This search looks among 12 crystals of three elements for one with a minimum direct gap of 2.918 eV, within 0.100 eV. Candidates are calculated one by one with PBE in VASP.

For each candidate, earlier calculations provide the formation energy. These values are given in the table.

```
candidate  structure  formation energy (eV/atom)
TiBi2S6         Fdd2                       -0.40
ZrHf3S8         Immm                       -1.45
Sc2CdO4          I-4                       -2.61
Zr4HfO10        R-3m                       -3.41
ZnHg2Te3          C2                       -0.18
Hf5SnN8         R-3m                       -1.29
Sc4AlN5         R-3m                       -1.73
LuIn3O6           Cm                       -2.03
LiCuBr2       P4/mmm                       -0.88
SnSiO4        P2_1/c                       -2.03
Ba3BiP         P-6m2                       -0.76
HfGe2N4          R3m                       -0.37
```

We choose candidates using a trend in earlier results for crystals of three elements. In these, the minimum direct gap is mostly smaller when the formation energy is higher.

1. First, ZrHf3S8 is calculated. The result is 0.425 eV.
2. Since the value is too low, we move to a lower formation energy. The candidate is Zr4HfO10 (-3.41 eV/atom), which gives 3.701 eV.
3. A straight line through the last two points suggests a formation energy of about -2.94 eV/atom. The candidate left that comes nearest is Sc2CdO4, with -2.61 eV/atom. It gives 2.930 eV.

This matches the target of 2.918 eV. The search stops with this crystal.